Among 13 films with (11-20) faces, we look for one that reaches an ionisation energy of 6.87 eV, within 0.07 eV, calculating each candidate with HSE03 in VASP 6.6.1. We use crystal structures that PBEsol relaxed beforehand.

The table below lists the band gap of every candidate, taken from earlier calculations.

```
candidate          crystal structure                    film  band gap (eV)
LiAlS2(11-20)                   P3m1                   9.4 Å          3.069
AlInP2(11-20)                    R3m                  10.0 Å          1.525
Mg2SeS(11-20)                   R-3m                   9.4 Å          1.762
MgZn3O4(11-20)                  P3m1                   8.1 Å          3.071
Si3Ge2Sn(11-20)                 P3m1         8.1 Å, H-capped          1.620
GaInSb2(11-20)                  P3m1                   4.5 Å          1.721
LiScS2(11-20)                  P-6m2                  17.4 Å          2.024
AlGaInP3(11-20)                 P3m1                   4.0 Å          2.490
BeSiP2(11-20)                      –  11 Å, P at the surface          0.609
Cd2SnPb2S5(11-20)                R3m                   8.0 Å          1.844
GaInAs2(11-20)                   R3m                  10.4 Å          1.203
BN(11-20)                   wurtzite                   3.8 Å          3.228
TiTl2F6(11-20)                 P-3m1                  11.8 Å          4.713
```

The choice follows a trend from earlier results for films with (11-20) faces: those with a larger band gap mostly have a higher ionisation energy.

Starting with TiTl2F6(11-20), we find an ionisation energy of 8.31 eV. A smaller band gap should bring the value down, so we try MgZn3O4(11-20) (3.071 eV) and find 6.82 eV. That matches the target of 6.87 eV, and the search stops after two runs.